Among 13 crystals that contain iron, a crystal with a Debye temperature within 9.0 K of 394.2 K is sought. Each candidate is calculated in turn with PET-OMat-S, using UPET.

The following table lists the mean atomic mass of each candidate, which is already available.

| candidate | structure | mean atomic mass (u) |
|---|---|---|
| FeCoNi2B4 | Pmm2 | 34.43 |
| FeNi2Pd | Pmm2 | 69.91 |
| FeNi3CuPt3 | P-4m2 | 110.09 |
| InFe3O6 | R3 | 37.83 |
| Fe2CoAu | Pmmm | 91.90 |
| Fe2CoNiPd2 | Amm2 | 73.69 |
| BaZrFe2O6 | P4/mmm | 43.62 |
| Al2FeBiO6 | R3 | 41.48 |
| FeNiIr2 | P-6m2 | 124.74 |
| FeCo2Pd | P4/mmm | 70.03 |
| Fe7Ni | C2/m | 56.20 |
| FeCoPtMo | P4/nmm | 101.45 |
| Li2FeO4 | Cmcm | 19.10 |

The choice is guided by earlier results for crystals that contain iron, in which a higher mean atomic mass mostly coincides with a lower Debye temperature.

Starting with FeNi3CuPt3, the result is 329.8 K. This lies below the target. With its lower mean atomic mass of 91.90 u, Fe2CoAu is calculated next and gives 299.3 K. The result for Fe2CoAu moved away from the target, against the rule of thumb, so the mean atomic mass is not all that counts. The search continues. Being below the target, this calls for a lower mean atomic mass. Fe7Ni, at 56.20 u, gives 446.1 K. A linear estimate from the last two results places the target near a mean atomic mass of 68.82 u. The closest remaining candidate is FeNi2Pd, at 69.91 u, with 418.7 K. Joining the last two results by a straight line gives about 82.17 u as the mean atomic mass for the target. Fe2CoNiPd2, with 73.69 u, is nearest among those left and gives 394.1 K. The crystal matches the target value 394.2 K within the tolerance, which ends the search.